### Screening crystals of space group Cm by minimum direct gap

Target: minimum direct gap of 0.80 eV, tolerance 0.10 eV, among 11 crystals of space group Cm. Minimum direct gap is computed per candidate, using rSCAN in GPAW 26.7.0. Geometry came from a prior PBE relaxation.

Known mean atomic mass for each candidate:

```
candidate       mean atomic mass (u)
Ca4LiGaAs4                        54
Al3Ga3Bi2Sb3As                    96
Al3Ga2Sb2As3                      69
AlGaO3                            29
ZnIn4SiN6                         53
AlGa5N6                           38
Y2HfTiO7                          47
ZnGeSn2O4                         55
Ga3In2As2P3                       68
Li2CuTeS3I                        54
Al5GaP6                           33
```

The choice follows a trend seen before in crystals of space group Cm. A higher mean atomic mass there mostly means a smaller minimum direct gap. The first crystal calculated is Y2HfTiO7, with a minimum direct gap of 4.77 eV. This is too high, so a crystal with a higher mean atomic mass comes next: Al3Ga3Bi2Sb3As, whose mean atomic mass is 96 u. It gives 0.29 eV. This lies below the target. A crystal with a lower mean atomic mass is tried next: Al3Ga2Sb2As3, at 69 u. The result is 0.84 eV. That matches the target of 0.80 eV, so this crystal is the answer. Search closed after three runs.